Biaxial strain in the (0001) plane as a route to a target density in GaIn3Se3S (P3m1)

Which biaxial strain in the (0001) plane gives GaIn3Se3S (P3m1) a density of 5.22 g/cm³, within 0.01 g/cm³, is determined here by calculations with r2SCAN+D3(BJ) in the unnamed code. Runs could be performed at -2, -1, 0, +1 and +2 % and at no other settings.

A first calculation at +2 % gives 5.01 g/cm³.
The value so far was too low. Since stretching a crystal usually lowers its density, the next run moved to +1 %, which gave 5.08 g/cm³.
The last two runs, joined by a straight line, point to about −1.0 %. The closest available setting, −1 %, gives 5.22 g/cm³.
The target is reached at −1 %, which gives 5.22 g/cm³.